**A survey of crystals that contain calcium for a prescribed elastic constant C11**

To find a crystal with an elastic constant C11 of 139.60 GPa, within 8.00 GPa, among 10 crystals that contain calcium, the candidates are calculated successively with SevenNet-0 in SevenNet. For each candidate, the mean nearest-neighbour distance has been determined in earlier calculations. These values are collected below.

```
candidate	structure	mean nearest-neighbour distance (Å)
CaSnO3	cubic perovskite	2.202
Ca2MgSbN	P4/mmm	2.505
Ca3Ru2O7	I4/mmm	2.081
CaF2	fluorite	2.390
CaTiO2F2	R3m	2.082
CaLi4CdSi2	R-3m	2.693
SrCaV2O6	P4/mmm	2.084
SrCaNb2O6	P4/mmm	2.194
CaLi4CdSn2	R-3m	2.839
CaPt6B2	P6/mmm	2.260
```

In earlier results for crystals that contain calcium, the mean nearest-neighbour distance and the elastic constant C11 mostly move in opposite directions, those with a larger mean nearest-neighbour distance having a lower elastic constant C11. This serves as a guide to the choice.

The first candidate is CaPt6B2, for which the elastic constant C11 comes out as 219.08 GPa.

To lower the result, the search moves to a larger mean nearest-neighbour distance, selecting Ca2MgSbN (2.505 Å). The value obtained is 107.12 GPa.

Drawing a straight line through the two most recent results, the target corresponds to a mean nearest-neighbour distance of approximately 2.434 Å. The closest remaining candidate is CaF2, at 2.390 Å, which gives 141.93 GPa.

This crystal thus satisfies the criterion, and the search ends here.